The question is which biaxial strain in the (111) plane brings the density of SrGeO3 (cubic perovskite) to 6.63 g/cm³, within 0.02 g/cm³. Runs with PBEsol+D3(BJ) in Quantum ESPRESSO are used to find it. The available runs cover the settings -3.6, -2.4, -1.2 and 0 %. No other setting can be run.

The first run, at 0 %, gives 6.40 g/cm³. The last result was too low. The correction follows from the fact that stretching a crystal usually lowers its density. The next run was made at -1.2 %. This gave 6.52 g/cm³.

A linear estimate puts the target at roughly -2.3 %. The nearest setting, -2.4 %, gives 6.64 g/cm³. With this result, the target of 6.63 g/cm³ is met within the tolerance. The search is complete.